At what pressure does the band gap of Si2GeN4 (R3m) reach 2.59 eV, to within 0.01 eV? Calculations with PBEsol in CP2K 2026.2 answer the question. Each structure had first been relaxed with r2SCAN, a separate method from that used for the calculations themselves. The calculations can only be run at a fixed set of settings, however: 0, 4, 8 and 16 GPa.

The opening run is made at 0 GPa and returns 2.53 eV.

The search began at an extreme setting, and the result came out too low. That leaves settings on one side only. Trying 4 GPa next gives 2.59 eV.

That is within the tolerance, so the search stops here.